Adjusting pressure to reach a chosen band gap in RbCl (rock salt)

The question was at which pressure the band gap of RbCl (rock salt) came to 4.81 eV, within 0.01 eV. This was answered by PBEsol calculations in FLEUR MaX-R8.1. Before these runs, the structures had been relaxed using r2SCAN. We could run the calculations at 0, 0.5, 1 and 1.5 GPa, and at no other settings.

The series began at 1 GPa, with a result of 4.96 eV. Too high. With only one point the direction was not known, so a second run followed at 0.5 GPa, giving 4.89 eV. From a straight line through the last two points, the target lay at about -0.07 GPa. At 0 GPa, the nearest available setting, the result was 4.81 eV. The search ended here, since the result was inside the tolerance. Total: three runs.